I looked for the biaxial strain in its plane that brings the mean nearest-neighbour distance of WTe2 (single layer) to 2.741 Å, within 0.001 Å, using PBE in VASP 6.6.1 and trying one setting after another. Bear in mind that the calculations can be set up at -1.5, -0.75, 0, +0.75 and +1.5 % and at no other settings.

The first run, at -1.5 %, gave 2.732 Å. The value so far was too low, and since stretching a crystal usually moves its atoms apart, the next setting had to lie on the side that corrects this. I chose -0.75 %, which gave 2.737 Å. A straight line through the last two runs reaches the target at about -0.15 %, and the nearest setting available is 0 %, which gave 2.741 Å. Since this lies within the tolerance, the search was complete after three runs.